## Finding the pressure at which YNbO4 (P2_1) reaches a target band gap

The pressure is sought at which the band gap of YNbO4 (P2_1) reaches 3.03 eV, within 0.01 eV. This is answered by calculations with r2SCAN in VASP. Relaxation of the structures was done beforehand, with PBEsol. Available settings: 0, 1.5, 3 and 6 GPa. No other settings can be run.

The starting point is 6 GPa. There, 2.88 eV is found. Too low a value was returned by the first run. That run had been made at an extreme setting. For this reason the remaining candidates all lie on one side, and 3 GPa is taken next. The result is 2.91 eV.

The step went the right way. It fell short, so 1.5 GPa is taken next. It gives 2.96 eV. By a linear estimate, about -0.6 GPa is needed. This is rounded to 0 GPa. There, 3.03 eV is obtained. The tolerance is met, so no further runs are needed.